Pressure as a means of setting the maximum zone-centre phonon frequency without LO shift of InCuO2 (P6_3/mmc)

Calculations with PBEsol in VASP are used to locate the pressure at which the maximum zone-centre phonon frequency without LO shift of InCuO2 (P6_3/mmc) reaches 736.92 cm⁻¹ to within 3.00 cm⁻¹. Runs are limited to 0, 2, 4 and 8 GPa, and no intermediate settings are available.

The first run, at 0 GPa, gives 710.33 cm⁻¹. A value that is too low at the outermost setting leaves only one direction for the search. The next run therefore used 2 GPa, and the value obtained was 723.98 cm⁻¹. From the last two runs, a linear estimate puts the target at roughly 3.9 GPa. The run at 4 GPa, the nearest available setting, gives 737.02 cm⁻¹. The deviation from the target is now within the tolerance. In all, three runs were made.

The following table collects all of these runs in the sequence in which they were performed.

```
pressure (GPa)  max. phonon at Γ, no LO shift (cm⁻¹)
0                                             710.33
2                                             723.98
4                                             737.02
```